### Matching a target Fermi velocity within crystals of the NiAs type

Which of 11 crystals of the NiAs type has a Fermi velocity of 7.959 ×10⁵ m/s, within 0.200 ×10⁵ m/s? Fermi velocity is calculated one candidate at a time with LDA in GPAW. All structures had been relaxed with PBEsol before these calculations. Mean atomic mass is known for all candidates and listed here:

| candidate | mean atomic mass (u) |
|---|---|
| MoAs | 85.44 |
| CrTe | 89.80 |
| CrS | 42.03 |
| ScTe | 86.28 |
| AuSn | 157.84 |
| CrGe | 62.31 |
| CrSe | 65.48 |
| MnSb | 88.35 |
| FePd | 81.13 |
| MoC | 53.98 |
| ZnSe | 72.18 |

Among crystals of the NiAs type, a higher mean atomic mass has mostly gone with a higher Fermi velocity in earlier results. The choice follows this.

The first candidate, CrGe, gives 1.781 ×10⁵ m/s.

The result is too low, so CrTe follows, its mean atomic mass higher at 89.80 u. Result 3.401 ×10⁵ m/s.

The value lies below the target, and a candidate with a higher mean atomic mass is taken: AuSn (157.84 u), which gives 11.692 ×10⁵ m/s.

The search ended without a match after three runs. From the results so far and the search rule, the wanted crystal should have a mean atomic mass between 89.80 u and 157.84 u, but no untried candidate falls in that range. The closest result was that of AuSn, at 11.692 ×10⁵ m/s.